### Finding the biaxial strain in the (10-10) plane at which In2SbAs (R-3m) reaches a target Fermi velocity

We want a Fermi velocity of 7.74 ×10⁵ m/s for In2SbAs (R-3m), within 0.01 ×10⁵ m/s. The setting to change is the biaxial strain in the (10-10) plane. All runs are PBE calculations in VASP. The choice is limited to -1, 0, +1 and +2 %. A run at a setting in between is not possible.

Our first calculation is at 0 %. It yields 7.84 ×10⁵ m/s.

This is too high. One run does not show which way to go, so we try +2 %. It gives 7.71 ×10⁵ m/s.

The target lies between the results at 0 % and +2 %. So we try +1 %, which lies between them. It gives 7.74 ×10⁵ m/s.

The result lies within the tolerance of the target value. We stop.

The table below lists all runs in the order they were made.

```
strain (%)	mean Fermi velocity (×10⁵ m/s)
0	7.84
2	7.71
1	7.74
```